## Searching crystals of space group Pmm2 for a target Debye temperature

Out of 12 crystals of space group Pmm2, we want one whose Debye temperature comes to 381 K, with a tolerance of 20 K. The Debye temperature is computed with PBEsol in VASP 6.6.1, one candidate after another.

We already know the mean atomic mass of all candidates. Here it is:

```
candidate  mean atomic mass (u)
Al3Ir                        68
Hg4TeSe3                    146
ScAgTeS                      78
AlCuRu2                      73
HfTi2MoN4                    53
In3BAs2P2                    71
NiIrSiGe                     88
Mg3CdSeS3                    45
BaSn2PbO6                    68
YScIn2N4                     52
MnFe3                        56
In4SbAs3                    101
```

Among crystals of space group Pmm2, a higher mean atomic mass mostly goes with a lower Debye temperature, according to earlier results. That helps us decide which candidate to try. First we calculate AlCuRu2 and get 416 K. Too high. We pick NiIrSiGe, whose mean atomic mass is higher at 88 u, and obtain 388 K. This crystal meets the target of 381 K within the tolerance, so we stop after two runs.